## Finding the biaxial strain in the (010) plane that gives HfSn3O8 (Pmmm) the wanted density

For HfSn3O8 (Pmmm), I'm looking for the biaxial strain in the (010) plane that gives a density of 6.978 g/cm³ ± 0.030 g/cm³, using PBEsol in GPAW. The settings we could run are 0, +1.5, +3 and +4.5 %. Nothing in between was computed.

The first calculation, at 0 %, gives 7.487 g/cm³. The value so far is too high. Since stretching a crystal usually lowers its density, the next run goes to +3 %, which gives 7.144 g/cm³.

The last two runs, joined by a straight line, hit the target at roughly +4.5 %. +4.5 % is the nearest setting I can use, and it gives 6.982 g/cm³. Good enough. The search ends here, after three runs in total.